Calculations with PBEsol in VASP 6.6.1 are used to locate the biaxial strain in the (010) plane at which the strain normal to the plane of Cs2HgCl4 (P2_1) equals -0.47 % to within 0.10 %. Runs are available only at -1.6, -0.8, +0.8 and +1.6 %.

The search starts at +1.6 %, where the value is -1.02 %. Because a crystal that is stretched in a plane usually gets thinner across it, a value that is too low calls for a move toward -0.8 %. That run gives 0.58 %.

The last two results, joined by a straight line, point to about +0.77 %. We run the nearest available setting, +0.8 %, and obtain -0.51 %. This is within the tolerance, and the search ends.